We are looking for a crystal with a density of states near the Fermi level of 0.435 states/eV per atom, give or take 0.010 states/eV per atom, among 14 films that contain nitrogen. Each candidate is calculated in turn with PBEsol, using Quantum ESPRESSO.

The mean nearest-neighbour distance of each candidate is known from earlier calculations:

```
candidate,crystal structure,film,mean nearest-neighbour distance (Å)
TiVN2(110),P4/mmm,6.2 Å,2.00
ZrTaCN(110),P4/mmm,9.0 Å,2.15
TaNb2N3(010),Cm,8.8 Å,2.14
TaVN2(11-20),P-6m2,4.3 Å,1.99
HfMoN2(11-20),P-6m2,8.8 Å,2.10
ZrTi4N5(001),Immm,15.2 Å,2.06
Nb2CN(100),Imm2,8.9 Å,2.14
HfNb2CN2(001),Immm,9.4 Å,2.14
Zr2VCN2(010),Imm2,9.0 Å,2.12
WMoN(11-20),R3m,7.2 Å,2.04
Zr3HfNbN5(010),Imm2,9.0 Å,2.19
Ti5VN6(100),C2/m,6.3 Å,2.03
WMo3N4(11-20),P-6m2,7.1 Å,2.08
InN(001),rock salt,4.7 Å,2.29
```

Previous results suggest that, for films that contain nitrogen, the density of states near the Fermi level is mostly lower where the mean nearest-neighbour distance is larger. Candidates are picked with this in mind.

First up is HfNb2CN2(001), which gives 0.366 states/eV per atom.

That is too low, so a crystal with a smaller mean nearest-neighbour distance is next: HfMoN2(11-20), whose mean nearest-neighbour distance is 2.10 Å. It gives 0.444 states/eV per atom.

This crystal is the one sought, and the search ends.